The target is a lattice parameter a of 5.5324 Å for Li2NbSbO6 (R3), with a tolerance of 0.0200 Å. The setting to be varied is the share of Li replaced by Na. All runs use MACE-MPA-0 in MACE 0.3.16. Calculations are available only at the following settings: 0, 25, 50, 75 and 100 %.

At 50 %, the starting point, the value is 5.3903 Å. So far the value is too low. To learn which way to go, we calculate at 100 % as well. This gives 5.5422 Å.

This is within the tolerance. No further run is needed. If we interpolate between the runs, exactly 5.5324 Å corresponds to about 96.8 %.